Search for the biaxial strain in the (0001) plane that brings the minimum direct gap of AlGaO3 (R3) to 4.66 eV, within 0.03 eV, using LAK calculations in VASP. Before these runs the structures were relaxed with a different method, PBEsol. Possible settings for the runs: 0, +1, +2 and +3 % only.

First run at 0 %: 5.09 eV. An end setting was used first and its value is too high. Only one side is left to search, and +2 % comes next, with 4.66 eV. Result at +2 % is 4.66 eV, which is within tolerance. Stopping here, two runs in all.